For 13 crystals of space group P3m1 that contain nitrogen, the aim is to find one with a formation energy of -0.31 eV/atom (tolerance 0.06 eV/atom). The formation energy was obtained one candidate at a time, using PET-MAD-S 1.6 in UPET 0.3.1.

Values of volume per atom known from earlier calculations are listed below for each candidate:

```
candidate     volume per atom (Å³)
Sc3Al2InN6                   13.20
Al5Ga3N8                     10.78
AlIn2AsN2                    17.54
AlGa2In3AsN5                 14.97
NbAl2WN4                     11.43
In3Sb2N                      27.79
Al4PN3                       12.40
Ta2W2MoN5                    10.39
TaAlCN                       12.50
Ga3Sb3As2N4                  19.36
ZrHfVN3                      10.84
GaBSbN                       15.19
ScAlIn4As5N                  25.06
```

Among crystals of space group P3m1 that contain nitrogen, volume per atom and formation energy mostly rise together according to earlier results. This trend was used to pick the next candidate.

A first calculation for NbAl2WN4 yields -0.96 eV/atom. This is too low, so a crystal with a larger volume per atom is taken next: AlIn2AsN2, with a volume per atom of 17.54 Å³. It gives -0.20 eV/atom. The linear estimate based on the last two points gives a volume per atom of about 16.66 Å³. Among the candidates not yet calculated, GaBSbN is closest at 15.19 Å³. It gives 0.04 eV/atom. The result for GaBSbN moved away from the target, against the rule of thumb, so volume per atom is evidently not all that matters. The search is continued. To bring the result down, Al4PN3 was tried, having a smaller volume per atom of 12.40 Å³. It gives -1.18 eV/atom. Taking the last two results as a straight line, the target corresponds to a volume per atom of roughly 14.39 Å³. AlGa2In3AsN5 (14.97 Å³) is the nearest remaining candidate, and -0.30 eV/atom is obtained for it. This is therefore the crystal that was being looked for, with the target of -0.31 eV/atom met within tolerance.